For LuYTa2O8 (C2), we are looking for the biaxial strain in the (001) plane that gives a density of 8.68 g/cm³ within 0.02 g/cm³. Each run is a MACE-MPA-0 calculation in MACE 0.3.16. For now, the set of settings we can run is limited to -2.4, -1.2, 0, +1.2 and +2.4 %.

First up is the run at 0 %, which gives 8.46 g/cm³.

Our current value is too low, and stretching a crystal usually lowers its density. That tells us which side to search, so the next setting was −2.4 %, giving 8.68 g/cm³. This meets the target of 8.68 g/cm³ within the tolerance, and the search is finished.